At which biaxial strain in the (001) plane does the density of Fe2Co2NiPt (Amm2) come to 10.998 g/cm³, within 0.008 g/cm³? Runs with MACE-MPA-0 in MACE were made to find out. Runs were possible only at the following settings: -2, -1, 0, +1 and +2 %.

The first run, at -1 %, gave 10.980 g/cm³.

With the value so far too low, the search moved to the side indicated by the physics, because stretching a crystal usually lowers its density. The run at -2 % gave 11.002 g/cm³. The value lay within the tolerance, which ended the search.